From 11 crystals of two elements, a crystal with a cohesive energy of 3.182 eV/atom, within 0.100 eV/atom, was sought. Each candidate was calculated individually with PBEsol in VASP 6.6.1. These calculations were performed on structures previously relaxed with r2SCAN.

The mean atomic mass was already known for every candidate and is listed below.

```
candidate          mean atomic mass (u)
AlN (zinc blende)                    20
AlN (wurtzite)                       20
SnS2 (I-42d)                         61
Al2O3 (Cmc2_1)                       20
GaP (wurtzite)                       50
SrO2 (I4/mmm)                        40
MgSe (wurtzite)                      52
AlN (rock salt)                      20
Ga2Te3 (Imm2)                       104
CN (Pnnm)                            13
SeO3 (R-3c)                          32
```

The choice was guided by earlier results for crystals of two elements, in which a higher mean atomic mass mostly went with a lower cohesive energy.

A first calculation for AlN (rock salt) yielded a cohesive energy of 6.001 eV/atom.

Since the value exceeded the target, the next candidate had a higher mean atomic mass. This was MgSe (52 u), which gave 3.574 eV/atom.

Fitting a straight line to the last two points gave a mean atomic mass of roughly 57 u for the target. The candidate nearest to this, SnS2 (61 u), gave 3.741 eV/atom.

With SnS2, the value departed from the target, contrary to the guide. Since the mean atomic mass was evidently not the only influence, more candidates were tried. The next candidate, Ga2Te3, was chosen for its higher mean atomic mass of 104 u, because the previous value was too high. It gave 3.172 eV/atom.

This value agreed with the target of 3.182 eV/atom within the tolerance, and the crystal was taken as the one sought.